Using Quantum ESPRESSO at the PBEsol level, we search for the pressure at which MgZn3Se2S2 (P3m1) attains a lattice parameter a of 3.8606 Å, to within 0.0060 Å. Runs are available exclusively at 0, 2, 4 and 8 GPa, and no intermediate settings were examined.

An initial run at 0 GPa yields 3.9342 Å. The present value is too high. Because pressure usually shortens the lattice parameters, the appropriate next setting is 4 GPa, and this yields 3.8634 Å. As this matches 3.8606 Å within the tolerance, the procedure is complete after two runs.